## Searching crystals that contain gold for a target maximum zone-centre phonon frequency without LO shift

The aim is to identify one of 10 crystals that contain gold with a maximum zone-centre phonon frequency without LO shift of 563 cm⁻¹, accurate to 80 cm⁻¹, and rVV10 calculations in the unnamed plane-wave code are carried out candidate by candidate.

Earlier calculations provide the mean nearest-neighbour distance for every candidate, as summarised below.

```
candidate  structure  mean nearest-neighbour distance (Å)
LiAu       CsCl type                                2.728
MnAu       CsCl type                                2.797
Au5HBr4       I4/mmm                                2.282
CdAu       CsCl type                                2.954
MgAu       CsCl type                                2.876
AuO2           Fd-3m                                2.140
Au5HCl4       I4/mmm                                2.233
AuC2N3          Cmcm                                1.327
AuO2          rutile                                2.043
Au2C2SN2O         Pm                                1.464
```

Among crystals that contain gold, earlier results indicate that a larger mean nearest-neighbour distance mostly goes together with a lower maximum zone-centre phonon frequency without LO shift, which served as a guide in selecting the next candidate.

Beginning with AuO2 (Fd-3m), one obtains a maximum zone-centre phonon frequency without LO shift of 447 cm⁻¹. Because the last value is too low, AuO2 (rutile) is chosen next for its smaller mean nearest-neighbour distance of 2.043 Å, yielding 586 cm⁻¹. The crystal thus satisfies the requirement, and the search concluded after two runs.